The aim is to find the thickness of a film with (110) faces at which the minimum direct gap of HgS (zinc blende) reaches 0.700 eV, to within 0.020 eV. The minimum direct gap is calculated with PBEsol in VASP 6.6.1. Calculations are available only at the following settings: 6.3, 8.4, 10.4 and 12.5 Å.

At 10.4 Å, the first run yields 0.504 eV. Too low so far. To find out which way to move, a second run is made at 6.3 Å, and it yields 0.855 eV. The target lies between the results at 6.3 Å and 10.4 Å, so the next run is at 8.4 Å, between the two. It gives 0.713 eV. As this falls within the tolerance, the search is complete.